Matching a target volume per atom within a set of crystals of three elements

We search 9 crystals of three elements for a crystal with a volume per atom of 25.9 Å³, accepting deviations up to 0.6 Å³. Each candidate is calculated separately with PBE+SOC in the unnamed code.

The candidates are listed below together with their mean atomic mass, which is known beforehand.

```
candidate              mean atomic mass (u)
HfTi2N3 (P2/m)                           53
NaCuTe (P4/nmm)                          71
NaAuTe (P4/nmm)                         116
TiPtSi (half-Heusler)                    90
In2Sn2O7 (Fd-3m)                         53
HfSiC2 (P6_3mc)                          58
TaMo2N3 (P6_3/mmc)                       69
GeSn3C2 (P3m1)                           75
NaAgTe (P4/nmm)                          86
```

Since earlier results for crystals of three elements show a larger volume per atom mostly accompanying a higher mean atomic mass, this relation serves as a guide in the search.

The first candidate is NaCuTe, for which the volume per atom comes out as 23.1 Å³. To raise the value toward the target, a crystal with a higher mean atomic mass is chosen next: GeSn3C2, at 75 u, which gives 20.4 Å³. For GeSn3C2 the result departs from the target instead of approaching it, so the mean atomic mass cannot be all that matters. The search goes on from here. Since the result lies below the target, we turn to a crystal with a higher mean atomic mass, namely TiPtSi at 90 u. It gives 17.1 Å³. Contrary to the guiding rule, TiPtSi moved the result away from the target, indicating that more than the mean atomic mass is involved. We continue with the remaining candidates. Because the last result is too low, we move to NaAuTe, whose mean atomic mass of 116 u is higher. The calculation yields 25.8 Å³. This crystal thus meets the target within the tolerance, which concludes the search after four runs.